## Density across crystals of two elements: locating a match

Here 9 crystals of two elements are searched for a density of 5.7 g/cm³, within 0.3 g/cm³. PBE runs in VASP take them one after another.

For all candidates, the mean atomic mass is available beforehand:

```
candidate,structure,mean atomic mass (u)
Mo2Si5,P6_3/mmc,47
Ga2Sb3,R-3m,101
Hf2C,P6_3/mmc,123
LiW,CsCl type,95
TiTe2,P4_2/nmc,101
Mo4N,P-43m,80
AgI2,P6/mmm,121
AuIr,R-3m,195
Sc4Be,Pm-3m,38
```

In earlier results on crystals of two elements, mean atomic masses and densities mostly rise together: a higher mean atomic mass, a higher density. That guides the choice.

First up: AuIr. Result: 20.2 g/cm³. Above target, so Mo4N is chosen for its lower mean atomic mass of 80 u. It yields 8.9 g/cm³. The last two points suggest, on a straight line, a mean atomic mass of about 47 u. With 47 u, Mo2Si5 is the closest remaining choice, giving 5.6 g/cm³. The search ends here, after three runs. This crystal is the one sought.